We want to know at which strain along [100] under uniaxial stress the density of ZrS3 (P2_1/m) reaches 3.72 g/cm³, within 0.01 g/cm³. We answer this with HSE06+D3 calculations in VASP. Runs are available at -2, -1, 0, +1 and +2 % and at no other settings.

Starting at 0 %, we get a result of 3.69 g/cm³. The value obtained so far is too low. Since stretching a crystal usually lowers its density, the next run uses -2 %, which gives 3.74 g/cm³. From the last two results, a linear estimate places the target at roughly -1.2 %. The run at -1 %, the nearest available setting, yields 3.71 g/cm³. The result is close enough to the target of 3.72 g/cm³, and no further runs are needed.